For CuSe (P6_3/mmc), the strain along [0001] under uniaxial stress is varied until the calculated volume per atom equals 19.54 Å³ within 0.02 Å³. All runs use PBEsol in GPAW. Only the following settings can be evaluated: 0, +0.8, +1.6 and +2.4 %.

An initial run is made at +0.8 % and gives 19.67 Å³. With the result too high, the next setting is chosen on the side indicated by physics: stretching a crystal usually gives it more volume. The run at 0 % returns 19.55 Å³. This is within the tolerance of the target, and the search ends.